The goal is the thickness of a film with (110) faces that brings the ionisation energy of InN (zinc blende) to 5.50 eV, within 0.01 eV. We calculate with PBEsol in GPAW. The data set contains runs at 3.5, 7.1, 10.6 and 14.1 Å only.

The first run, at 7.1 Å, gives 5.33 eV.
Since the value is too low and one run gives no direction, the next run goes to 14.1 Å. It returns 5.23 eV.
That step points the wrong way, so we try 3.5 Å, on the other side, and obtain 5.50 eV.
The result is close enough to the target, and no further run is needed.